Estimated Vickers hardness target across crystals of space group P3m1

Search across 12 crystals of space group P3m1. Target estimated Vickers hardness: 3.7 GPa ± 0.3 GPa. Each candidate is run with PET-OMat-S+D3(BJ) in UPET.

Bulk modulus of the candidates, from earlier calculations:

```
candidate     bulk modulus (GPa)
Ga4In2Sb3As3                  54
GaInN2                       143
Al2AsP                        80
Ga5InSb6                      48
Ga2InN3                      152
AlGa2In3N6                   149
Al3As2P                       78
Ga4B2Sb3As3                   64
Ga5InP6                       77
Al2SbAs                       62
GaIn5P6                       67
Al2GaP2N                     101
```

Earlier results on crystals of space group P3m1 show a trend: where bulk modulus is higher, estimated Vickers hardness is mostly higher. Candidates are chosen with this in mind.

The first crystal calculated is Al2SbAs, with an estimated Vickers hardness of 4.8 GPa.

This is too high, so a crystal with a lower bulk modulus comes next: Ga5InSb6, whose bulk modulus is 48 GPa. It gives 3.8 GPa.

That matches the target of 3.7 GPa, so this crystal is the answer. Search closed after two runs.